Progress on a search of crystals of space group Cm that contain selenium by mean nearest-neighbour distance

Using r2SCAN+rVV10 in the unnamed plane-wave code, we calculate the mean nearest-neighbour distance of 10 crystals of space group Cm that contain selenium one at a time until we find one at 2.895 Å, within 0.010 Å.

Below is the mean atomic mass of each candidate, which is available before any of the new calculations.

| candidate | mean atomic mass (u) |
|---|---|
| Sc2Ge2Te4Se | 91.62 |
| Ge2Bi2Te4Se | 128.07 |
| W4TeSe7 | 117.98 |
| ScNb2InSe4S4 | 65.81 |
| Sc3BiTe2Se4 | 91.49 |
| Ge4TeSe2S | 76.02 |
| BiSb3Te2Se4 | 114.53 |
| ZrTiSnSe6 | 81.29 |
| BiSb5Te6Se3 | 121.35 |
| W4Te5Se3 | 134.19 |

Among crystals of space group Cm that contain selenium, a higher mean atomic mass has mostly gone together with a larger mean nearest-neighbour distance in earlier results. That trend helps decide which candidate to try next. A first run for Sc3BiTe2Se4 yields 2.746 Å. This falls short of the target. A candidate with a higher mean atomic mass is needed, and BiSb3Te2Se4, with a mean atomic mass of 114.53 u, gives 2.889 Å. This is within the tolerance, so this crystal is the one sought.